### Finding the biaxial strain in the (110) plane at which KNaTa2O6 (P4/mmm) reaches a target minimum direct gap

Find the biaxial strain in the (110) plane at which KNaTa2O6 (P4/mmm) has a minimum direct gap of 2.38 eV, within 0.01 eV. The runs use PBE in GPAW. The available settings are limited to -2.4, -1.2, 0, +1.2 and +2.4 %.

Run 1, at 0 %, gives 2.34 eV.

Too low. A single run does not tell the direction, so we try −1.2 % as well and get 2.39 eV.

This matches 2.38 eV within the tolerance, which ends the search.